At which strain along [111] under uniaxial stress does the uniaxial stress of SiC (zinc blende) come to 8.214 GPa? The answer is found by calculations with revPBE in Quantum ESPRESSO. A deviation of up to 2.000 GPa is accepted. Calculations are restricted to the settings -3, -1.5, +1.5 and +3 %.

The search starts at +3 %. The result is 14.637 GPa.

The current value is too high. It is known that more stretching needs more tensile stress. The search therefore moves to +1.5 %, which gives 7.581 GPa.

The target of 8.214 GPa is reached within the tolerance. The search stops after two runs.